Among 16 crystals that contain titanium, I searched for the one whose mean nearest-neighbour distance is 2.4406 Å, with a tolerance of 0.0300 Å. I calculated the mean nearest-neighbour distance for each candidate in turn using PBEsol in VASP. I started from the known mean atomic mass of the candidates, listed below.

| candidate | structure | mean atomic mass (u) |
|---|---|---|
| BaSrTi2O6 | I4mm | 41.67 |
| TiAl6Co6 | P6/mmm | 43.34 |
| Zr2TiMoB8 | Pmmm | 34.40 |
| TiTaCo3Ru3 | P4mm | 88.60 |
| Mg2Ti3O8 | P6_3mc | 24.63 |
| TiTaNb2Ru4 | Amm2 | 102.36 |
| TiTaWN3 | Pm | 75.78 |
| CaZrTiPbO6 | F-43m | 48.24 |
| La2TiFeO6 | P4/mmm | 47.75 |
| TiAl3Co3W | R-3m | 61.18 |
| TiAlNiRu | P4mm | 58.65 |
| TiSiO4 | Ima2 | 23.32 |
| Ti2MoCN2 | P-3m1 | 38.62 |
| ScTi7 | P-6m2 | 47.50 |
| Zr2TiPb3O9 | Cmmm | 66.39 |
| TiAl4Co6Mo | I4/mmm | 50.45 |

Among crystals that contain titanium, a higher mean atomic mass mostly goes with a larger mean nearest-neighbour distance, according to earlier results. This helped me decide which candidate to try.

The search started with TiAl3Co3W, whose mean nearest-neighbour distance turned out to be 2.5881 Å. This was too high, so I chose a crystal with a lower mean atomic mass next: TiAl4Co6Mo, whose mean atomic mass is 50.45 u. It gave 2.4596 Å. So this is the crystal I was searching for, and I stopped at this point.